The question was which of 11 crystals that contain oxygen had a mean nearest-neighbour distance of 2.1277 Å, within 0.0300 Å. We calculated the mean nearest-neighbour distance one candidate at a time, with PBE in VASP 6.6.1.

What we knew going in was the mean atomic mass of each candidate, shown below.

| candidate | structure | mean atomic mass (u) |
|---|---|---|
| HfCoO3 | R-3 | 57.08 |
| Sr2HfPbO6 | P4/mmm | 65.69 |
| NiO | P4_2/mmc | 37.35 |
| TiO2 | fluorite | 26.62 |
| Ga2SiO5 | Pnnm | 30.94 |
| TbVO4 | I4_1/amd | 45.64 |
| LiVC2O6 | R32 | 17.79 |
| BaHfO2 | R3m | 86.95 |
| ZrHfGe2O8 | Pmmm | 45.25 |
| Mg2Zr3O8 | P6_3mc | 34.64 |
| MgMnC2O6 | R-3 | 19.93 |

The choice was guided by earlier results for crystals that contain oxygen, where those with a higher mean atomic mass mostly also had a larger mean nearest-neighbour distance. First up was LiVC2O6. Its mean nearest-neighbour distance was 1.4701 Å. To bring the value up, the next pick had a higher mean atomic mass. It was Sr2HfPbO6, whose mean atomic mass was 65.69 u, and the result was 2.2539 Å. We drew a straight line through the last two points, which hit the target at a mean atomic mass of about 57.98 u. The closest remaining candidate was HfCoO3 (57.08 u), and it came out at 2.0448 Å. The search came up empty. What we had computed, together with the rule behind the search, put the wanted mean atomic mass between 57.08 u and 65.69 u. When we went through the candidates not yet tried, none of them had a mean atomic mass in that interval. Our closest result was 2.0448 Å, for HfCoO3.